The task is to find the share of Si replaced by Ge at which Si2N2O (Cmc2_1) has a shear modulus of 79.8 GPa, within 2.0 GPa. The runs use MACE-MPA-0+D3(BJ) in MACE 0.3.16. Runs can be made only at 0, 25, 50, 75 and 100 %. Settings in between cannot be run.

At 75 %, the first run gives 61.1 GPa. A second run is needed to find the direction, since the value is too low. At 50 % it gives 69.0 GPa. From the last two runs, a straight line puts the target at about 16 %. At 25 % the value is 79.1 GPa. The target was 79.8 GPa. This result is within the tolerance, so the search ends.